The effective hole mass across crystals of space group P4mm: a search for a set value

Which of 8 crystals of space group P4mm has an effective hole mass of 1.061 mₑ, within 0.010 mₑ, is determined by calculating the effective hole mass of one candidate at a time with r2SCAN in GPAW.

Earlier calculations give the following values of band gap for the candidates.

| candidate | band gap (eV) |
|---|---|
| BaZrTiSnO6 | 1.5 |
| Rb2Li2SeS | 3.2 |
| PbZrO3 | 2.6 |
| ScAl2InN4 | 1.0 |
| Y2ScInN4 | 0.8 |
| Sc2AlInN4 | 0.6 |
| NaTi2BiO6 | 2.8 |
| Na2Cu2TeSe | 0.7 |

Earlier results for crystals of space group P4mm show that those with a larger band gap mostly have a larger effective hole mass. This guides the choice of candidates.

For the first candidate, Sc2AlInN4, the effective hole mass comes out as 0.598 mₑ. With the value too low, the next choice is NaTi2BiO6, whose band gap of 2.8 eV is larger. The calculation gives 0.570 mₑ. Against the rule of thumb, NaTi2BiO6 lies further from the target than the previous candidate. The band gap is therefore not the only factor, and the search goes on. Since the value falls short of the target, the search moves to a larger band gap and takes Rb2Li2SeS (3.2 eV). Its result is 1.065 mₑ. The result agrees with the target of 1.061 mₑ within the tolerance, and this crystal is therefore the one that was sought.